# Determination of the biaxial strain in the (110) plane giving a set density for Pb2SeS (P4/mmm)

Question: at which biaxial strain in the (110) plane does the density of Pb2SeS (P4/mmm) reach 7.935 g/cm³, within 0.040 g/cm³? Answered by calculations with PBEsol+SOC in VASP. Given: calculations can be carried out at -2.4, -1.2, 0, +1.2 and +2.4 % and at no intermediate or further setting.

The first run is at 0 % and gives 8.116 g/cm³.
Result so far: too high. Known relation: stretching a crystal usually lowers its density. Next setting accordingly: +1.2 %. Value: 7.943 g/cm³.
This is within the tolerance, and the search ends.